At what strain along [1-100] under uniaxial stress does the uniaxial stress of GaN (wurtzite) reach 6.871 GPa, within 0.700 GPa? Calculations with r2SCAN in VASP 6.6.1 were used to find out. Bear in mind that we can only look at -2.4, -1.2, +1.2 and +2.4 %, since those are the settings for which runs can be done here.

At -1.2 %, the starting point, the result is -3.628 GPa. The value so far is too low. Since more stretching needs more tensile stress, the next setting to try is +1.2 %, which gives 3.539 GPa.

A straight line through the last two runs reaches the target at about +2.3 %. The nearest available setting is +2.4 %, which gives 7.151 GPa. The search is finished: the result lies within the tolerance, reached in three runs.